Among 11 crystals that contain selenium, one with a volume per atom of 28.732 Å³ is sought, within 0.300 Å³. The candidates are calculated one by one with r2SCAN+SOC in the unnamed plane-wave code.

The mean atomic mass is already known for each candidate. It is listed below.

\begin{tabular}{lr}
\hline
candidate & mean atomic mass (u) \\
\hline
PbSe (rock salt) & 143 \\
ZnHgSe2 (Cm) & 106 \\
In2CuBiSe2 (I-4m2) & 110 \\
AlSe (rock salt) & 53 \\
Li2Se (antifluorite) & 31 \\
HfZnCu2Se4 (I-42m) & 86 \\
CdSe (wurtzite) & 96 \\
Zn2HgSe3 (I2\_12\_12\_1) & 95 \\
HfZnCu2Se4 (I-4) & 86 \\
Al3AgAs2Se2 (P-4m2) & 62 \\
Zn6Te3SeS2 (P31m) & 77 \\
\hline
\end{tabular}

The choice of candidate relies on earlier results for crystals that contain selenium. In those results, the volume per atom is mostly larger where the mean atomic mass is higher. For Li2Se, the first candidate, the volume per atom is 17.869 Å³. The value is too low. The next crystal, In2CuBiSe2, has a higher mean atomic mass of 110 u. The result is 28.918 Å³. This crystal is the one that was searched for.